The search covers 11 crystals that contain nitrogen. The goal is a Grüneisen parameter of 0.63, within 0.05. Each candidate is calculated in turn with PET-OMAD-S in UPET 0.3.1.

For each candidate, the formation energy is already known from earlier calculations. The values follow.

| candidate | structure | formation energy (eV/atom) |
|---|---|---|
| YN | rock salt | -1.88 |
| Al3As2N | I-4m2 | -0.50 |
| Al6As5N | P31m | -0.52 |
| B3PN2 | I-4m2 | -0.63 |
| Ti2NbCN2 | I4mm | -1.43 |
| CaMg2C3N6 | C2/m | -0.77 |
| Sc3InN4 | Pm-3m | -1.48 |
| Hf2TiN3 | P-3m1 | -1.93 |
| MgGeN2 | I-42d | -0.69 |
| ZnGeN2 | R3m | -0.16 |
| ScAlGa2N4 | Cmmm | -0.93 |

Among crystals that contain nitrogen, those with a higher formation energy mostly have a smaller Grüneisen parameter. Earlier results show this. The search uses it.

Ti2NbCN2 goes first and gives 1.57.

The value is too high. So the next pick is Al6As5N, whose formation energy is higher, at -0.52 eV/atom. It gives 0.63.

This is the crystal that was sought. The search ends.